Using HSE06@PBE in GPAW, we look for the biaxial strain in the (001) plane at which the band gap of Si2GeO6 (C222) comes to 6.466 eV, with a tolerance of 0.005 eV. We first relax all structures with PBEsol and then carry out the calculations on them. We can only run the calculations at 0, +0.75, +1.5 and +2.25 %.

We start at 0 % and obtain 6.569 eV. I start at one end of the range, and the result is too high. This leaves settings on one side only. With +1.5 %, the value becomes 6.511 eV. A linear estimate from the last two points puts the target at about +2.66 %. The closest setting available is +2.25 %, and it yields 6.466 eV. The result falls within the tolerance, so no further run is needed.